### Strain along [0001] under uniaxial stress as a route to a target mean nearest-neighbour distance in TaN (WC type)

At which strain along [0001] under uniaxial stress does the mean nearest-neighbour distance of TaN (WC type) reach 2.249 Å, within 0.002 Å? Calculations with PBE in VASP answer this. The available settings are 0, +1.5, +3 and +4.5 %, and no others can be run.

Starting at 0 %, the calculation gives 2.238 Å.

The current result is too low, and stretching a crystal usually moves its atoms apart. The search therefore continues with +1.5 %, which gives 2.249 Å. That meets the target within the tolerance, so the search finishes with two runs.